At which biaxial strain in the (001) plane does the density of HfH2 (I4/mmm) come to 11.938 g/cm³, within 0.010 g/cm³? Runs with LDA in VASP were made to find out. No runs were possible between or beyond the listed settings, which were -1.6, -0.8, 0, +0.8 and +1.6 %.

At 0 %, the first run gave 12.053 g/cm³. Because stretching a crystal usually lowers its density and the value so far was too high, the setting +1.6 % was tried next. It gave 11.937 g/cm³. With this the target was reached within the tolerance. The search took two runs in total.